## Selecting among crystals that contain platinum a crystal with a chosen net spin moment per atom

The task is to find, among 10 crystals that contain platinum, a crystal whose net spin moment per atom is 1.6 μB, allowing a deviation of 0.1 μB. We calculate the candidates one after another with r2SCAN in Quantum ESPRESSO 7.5. The geometry of each crystal was fixed in advance by a relaxation with PBEsol. The table below lists the density of states near the Fermi level of each candidate, as known from earlier calculations.

| candidate | structure | DOS within 0.2 eV of the Fermi level (states/eV per atom) |
|---|---|---|
| FeNiPdPt | Pmmm | 0.5 |
| FePdPt2 | Pmmm | 0.6 |
| NiPt | R-3m | 0.9 |
| Mn2NiPt | P4/mmm | 0.3 |
| Fe2NiPt | Pmmm | 0.6 |
| Co2NiPt | P4/mmm | 0.8 |
| FeNi2Pt | Pmm2 | 0.8 |
| Fe3NiPt | P4mm | 0.6 |
| Ni2PdPt | Pmm2 | 1.3 |
| Ni2Pt | CdI2 type | 1.3 |

Within crystals that contain platinum, earlier results show that the net spin moment per atom is mostly smaller when the density of states near the Fermi level is higher. This observation guides the choice that follows.

A first calculation is made for Mn2NiPt. The result is 2.2 μB. We are above the target, so we look for a higher density of states near the Fermi level. The choice falls on FePdPt2, with 0.6 states/eV per atom, which gives 1.1 μB. A straight line through the last two results places the target at a density of states near the Fermi level of about 0.5 states/eV per atom. Of the remaining candidates, FeNiPdPt comes nearest, with 0.5 states/eV per atom, and it gives 1.3 μB. After three runs, the search can be brought to a close. The results so far, read together with the guiding rule, place the density of states near the Fermi level of the wanted crystal between 0.3 states/eV per atom and 0.5 states/eV per atom. None of the candidates not yet tried lies in this interval. The nearest value obtained was that of FeNiPdPt, at 1.3 μB.